The question considered is which of 11 films with (001) faces reaches an ionisation energy of 6.372 eV, with a tolerance of 0.100 eV. The ionisation energy is computed candidate by candidate, with PBE+rVV10L in VASP 6.6.1. The geometries used here were obtained from an earlier relaxation with PBE. Values of band gap from earlier calculations are available for all candidates and are shown here.

| candidate | crystal structure | film | band gap (eV) |
|---|---|---|---|
| CaMgZnO3(001) | – | 9 Å, Ca at the surface | 1.25 |
| MgZnCdO3(001) | – | 9 Å, Cd at the surface | 0.17 |
| ZrSiO4(001) | I4_1/a | 10.6 Å | 3.96 |
| TiO2(001) | Pnma | 9.1 Å | 2.44 |
| MgTiN2(001) | Pnma | 7.1 Å | 1.59 |
| LuN(001) | rock salt | 9.5 Å | 0.25 |
| HfSnO4(001) | P2/c | 5.3 Å | 1.98 |
| Mg2ZnO3(001) | – | 9 Å, Mg at the surface | 1.24 |
| TlBr(001) | rock salt | 13.5 Å | 2.61 |
| LuTaO4(001) | P2/c | 7.9 Å | 3.15 |
| Ge(001) | P4_32_12 | 8.9 Å, H-capped | 1.30 |

Earlier results for films with (001) faces show that those with a larger band gap mostly have a higher ionisation energy. This guides the choice of the next candidate.

The search starts with LuN(001), which gives 3.381 eV. Since the result is below target, TlBr(001) is chosen for its larger band gap of 2.61 eV. It gives 5.453 eV. On a straight line through the last two points, the target corresponds to a band gap of approximately 3.66 eV. The nearest remaining crystal, ZrSiO4(001) (3.96 eV), gives 7.395 eV. The straight line through the two most recent results reaches the target at a band gap of about 3.25 eV. LuTaO4(001), whose band gap of 3.15 eV is nearest, yields 6.326 eV. As the result falls within the tolerance, this crystal is the one the search was for.